For Ga2CdSe4 (I-4), the biaxial strain in the (001) plane was sought at which the band gap equalled 1.825 eV to within 0.010 eV. The runs used r2SCAN in the unnamed plane-wave code. Runs were possible only at the following settings: 0, +1.5, +3 and +4.5 %.

The search began at 0 %, which gave 1.953 eV.
A value that was too high came from the first run, which had used the setting at the end of the range. The search therefore continued with +1.5 % on the only side left, and this run gave 1.930 eV.
The change was in the right direction but too small. A run further on, at +3 %, gave 1.823 eV.
The tolerance was met at this point, and the search ended.
By interpolation, 1.825 eV exactly would lie at about +2.97 %.